Selection of a crystal from crystals that contain aluminium by its volume per atom

The question is which of 11 crystals that contain aluminium has a volume per atom of 13.09 Å³, within 0.40 Å³. The volume per atom is calculated with PBEsol in the unnamed plane-wave code, one candidate at a time. Known mean atomic masses of the candidates:

| candidate | mean atomic mass (u) |
|---|---|
| GaAlAs2 (Pc) | 61.64 |
| AlHO2 (Pnnm) | 15.00 |
| Ti4AlN3 (P6_3/mmc) | 32.56 |
| Al2O3 (Pnnm) | 20.39 |
| Sc3Al (Cu3Au type) | 40.46 |
| AlNi (P4/mmm) | 42.84 |
| YbAl2Ni (Cmcm) | 71.43 |
| AlGa3P4 (P1) | 45.01 |
| Sc3AlN4 (P-43m) | 27.23 |
| ScAl3N4 (Cmc2_1) | 22.74 |
| AlCu (CsCl type) | 45.26 |

The choice of candidates relies on earlier results for crystals that contain aluminium. There, the volume per atom mostly rises with the mean atomic mass. Those with a higher mean atomic mass mostly have a larger volume per atom.

Run 1: GaAlAs2. Result: 22.77 Å³. Since the value is too high, Sc3AlN4 follows. Its mean atomic mass of 27.23 u is lower. The calculation gives 13.21 Å³. This crystal is the one sought. The search ends after two runs.